### Mean nearest-neighbour distance of In2AsP (P-4m2) as a function of biaxial strain in the (001) plane

The aim is to set the biaxial strain in the (001) plane so that In2AsP (P-4m2) reaches a mean nearest-neighbour distance of 2.572 Å, to within 0.001 Å. Calculations with PBEsol in GPAW 26.7.0 are used for this. Runs are only possible at 0, +0.75, +1.5 and +2.25 %.

The first run is at +2.25 %. It gives 2.590 Å. The current value is too high. It is known that stretching a crystal usually moves its atoms apart. This points towards +0.75 %, which gives 2.578 Å.

Fit a straight line to the last two points. It meets the target at about 0.00 %. So the next run is at 0 %, the nearest setting, and gives 2.572 Å. The target is met at 0 %, with 2.572 Å. In total we needed three runs.

All of these runs are collected in the following table. They appear in the order they were carried out.

```json
[
  {"strain (%)": 2.25, "mean nearest-neighbour distance (Å)": 2.590},
  {"strain (%)": 0.75, "mean nearest-neighbour distance (Å)": 2.578},
  {"strain (%)": 0, "mean nearest-neighbour distance (Å)": 2.572}
]
```